Sought is the pressure at which Zr3Ti5Si8 (Pmm2) has a volume per atom of 15.4 Å³, within 0.1 Å³. Calculations with PBE in CP2K 2026.2 are used. The settings available for runs are limited to 0, 2, 4 and 6 GPa.

Starting at 0 GPa, the result is 16.2 Å³. It is known that pressure lowers the volume per atom. With the current value too high, 4 GPa was therefore chosen next, and 15.7 Å³ was obtained.

From a straight line through the last two results, the target is expected at about 6.4 GPa. The run at 6 GPa, the nearest possible, gives 15.4 Å³. With this, 15.4 Å³ is matched within the tolerance after three runs, and the search is closed.